### Using the biaxial strain in the (010) plane to reach a given mean nearest-neighbour distance for ZrSi5N8 (Pm)

Using VASP with PBE, we search for the biaxial strain in the (010) plane at which the mean nearest-neighbour distance of ZrSi5N8 (Pm) equals 1.7878 Å within 0.0020 Å. Calculations are possible at -1.5, 0, +1.5 and +3 %, but not at any setting in between.

The first run, at 0 %, gives 1.7615 Å.

At this stage the value is too low. We know that stretching a crystal usually moves its atoms apart, so we move to +3 % and obtain 1.7873 Å. The target of 1.7878 Å is met within the tolerance, and the search ends here.